### Screening of crystals of space group R3 for effective hole mass

The aim is to find, among 8 crystals of space group R3, one with an effective hole mass of 2.969 mₑ to within 0.050 mₑ. Candidates are calculated one after another using revPBE in GPAW 26.7.0. The geometries come from an earlier relaxation with PBEsol. The following table lists the band gap of each candidate, known from earlier calculations.

| candidate | band gap (eV) |
|---|---|
| Sc2AlBiO6 | 2.6 |
| Li2TiMoO6 | 2.6 |
| InFe3O6 | 0.5 |
| AlFe3O6 | 0.4 |
| Cd2GeSnO6 | 0.8 |
| Sc3BiO6 | 3.1 |
| Zn2GeSnO6 | 1.4 |
| NaLiTiMoO6 | 2.4 |

Among crystals of space group R3, a larger band gap has mostly gone with a larger effective hole mass in earlier results. The choice of candidate follows this. Calculation begins with NaLiTiMoO6, which gives 2.600 mₑ. The value is below the target. Moving to a larger band gap, the search turns to Sc2AlBiO6 (2.6 eV), which gives 2.937 mₑ. That crystal meets the target of 2.969 mₑ, and the search stops here.